This entry records a search among 10 crystals of space group P3m1 that contain nitrogen for one with a density of 6.5 g/cm³, to within 0.2 g/cm³. Candidates are calculated one after another using LDA in VASP. For all candidates, the mean atomic mass is available in advance. The values are as follows.

| candidate | mean atomic mass (u) |
|---|---|
| GaInBN3 | 39.6 |
| InFeAsN | 64.9 |
| Ga5InN6 | 45.6 |
| Ga3AlN4 | 36.5 |
| ScGaIn4N6 | 54.8 |
| Hf2TiNb3N6 | 64.0 |
| TiNbN2 | 42.2 |
| Nb4WCN4 | 62.4 |
| B2AsN | 27.6 |
| ScInN2 | 46.9 |

Among crystals of space group P3m1 that contain nitrogen, a higher mean atomic mass has in earlier results mostly gone with a higher density, and the selection is made accordingly.

Starting with B2AsN, the result was 4.8 g/cm³. As the value is too low, the search moved to a higher mean atomic mass, choosing GaInBN3 (39.6 u). The calculation gave 6.2 g/cm³. Drawing a straight line through the previous two results pointed to a mean atomic mass of about 42.2 u. Among those left, TiNbN2 (42.2 u) was closest. Its result was 5.8 g/cm³. For TiNbN2, the result moved in the wrong direction. This shows that the mean atomic mass is not all that matters. The search continues with the remaining candidates. As the value is too low, the search moved to a higher mean atomic mass, choosing Ga5InN6 (45.6 u). The calculation gave 6.5 g/cm³. The result matches the target of 6.5 g/cm³, so this is the crystal that was looked for. The search took four runs.